Tuning the band gap of NbN (I4_1md) by share of Nb replaced by Ta

We look for the share of Nb replaced by Ta at which the band gap of NbN (I4_1md) reaches 0.366 eV, within 0.010 eV, using LDA (VWN) in FLEUR. Prior to these calculations, each structure was relaxed using r2SCAN. We can run at 0, 25, 50, 75 and 100 % only.

The first run, at 0 %, gives 0.257 eV. Because the first run already sat at one end of the range and came out too low, the search can only move to one side. With 50 %, the result is 0.451 eV.

Linearly, the last two runs point to about 28 %. Running at 25 %, the nearest available, yields 0.363 eV. That is close enough to the target of 0.366 eV, and the search stops here.